At which pressure does the change in volume per atom of HfSnO4 (R-3m) reach −3.8 %, within 0.2 %? Calculations with PBEsol in VASP 6.6.1 answer this. We can run at 5, 10, 15 and 20 GPa and at no other setting.

Starting at 15 GPa, we obtain −5.4 %. That is too low, and one run does not show which way to go, so a second run follows at 20 GPa. It gives −6.9 %.

From a straight line through the last two runs, the estimate is 9.7 GPa. The run at 10 GPa, nearest to it, gives −3.8 %. At 10 GPa, −3.8 % meets the target of −3.8 %, after three runs.